**Finding the strain along [010] under uniaxial stress at which LuZr (Cm) reaches a target density**

Here is how I found the strain along [010] under uniaxial stress at which LuZr (Cm) has a density of 9.08 g/cm³, to within 0.01 g/cm³. All runs were done with PET-OMAD-S in UPET. I should add that I can only run the calculations at -2.4, -1.6, -0.8 and 0 % and at nothing in between.

I started at -1.6 % and got 9.11 g/cm³. The value so far was too high, and since stretching a crystal usually lowers its density, the next setting had to lie on the side that corrects this. I chose 0 %, which gave 9.05 g/cm³.

From a linear estimate based on the last two runs, the target should lie near -0.80 %, so I went to the nearest available setting, -0.8 %, and got 9.08 g/cm³. Since this lies within the tolerance, the search was complete after three runs.